## Search among films with (001) faces for a wanted ionisation energy

This search went through 15 films with (001) faces to find one with an ionisation energy of 5.0 eV, within 0.1 eV, with the ionisation energy obtained for each candidate in turn from PBE0@PBE calculations in GPAW. All structures used here had first been relaxed with PBEsol.

Earlier calculations had given the band gap for every candidate. The values were as follows.

```
candidate       crystal structure              film  band gap (eV)
Si3Ge(001)                   P2/m  20.1 Å, H-capped            1.8
SrMgO2(001)                  Pnma            16.3 Å            5.2
ZrO2(001)                  P2_1/c            10.4 Å            6.2
Na3SbSe4(001)               I-43m            18.5 Å            2.7
AgCl(001)               rock salt            16.3 Å            3.2
Ir2SbAsS2(001)               P2_1            11.8 Å            1.6
LaSbO4(001)                  Pbcn             7.7 Å            4.7
SnF2(001)                P4_12_12             6.1 Å            4.7
Li2CO3(001)                  C2/c             5.6 Å            7.4
BiS2(001)                    C2/m             4.4 Å            2.9
Mg2ZnO3(001)               I4/mmm            12.7 Å            4.8
HfSO(001)                   P2_13             8.4 Å            4.0
MgGeO3(001)                  C2/c            10.2 Å            5.2
Ba2HfO4(001)               I4/mmm             6.7 Å            4.6
LiAlO2(001)              P4_12_12            11.0 Å            6.3
```

Earlier results for films with (001) faces showed that those with a larger band gap mostly had a higher ionisation energy, and this guided the choice of candidates.

The first candidate was Li2CO3(001), whose ionisation energy came out at 7.9 eV. With the result too high, we chose BiS2(001), whose band gap of 2.9 eV was smaller. Its calculation gave 6.4 eV. Because the last result was too high, Si3Ge(001), with a smaller band gap of 1.8 eV, was calculated next and gave 5.0 eV. This was the crystal we had been looking for, and the search ended there.